The question for Ir (hcp) is which pressure puts its maximum zone-centre phonon frequency without LO shift at 228 cm⁻¹, allowing 1 cm⁻¹ either way. We find out with PBEsol calculations in ABINIT. The settings available for the runs were 0, 5, 10, 15 and 20 GPa, and no others.

At 0 GPa, the first calculation gives 215 cm⁻¹.

With the first run at an extreme setting and its value too low, every remaining setting lies on one side of it. Of these, we take 10 GPa next, and it gives 228 cm⁻¹.

With this result inside the tolerance, we can stop the search.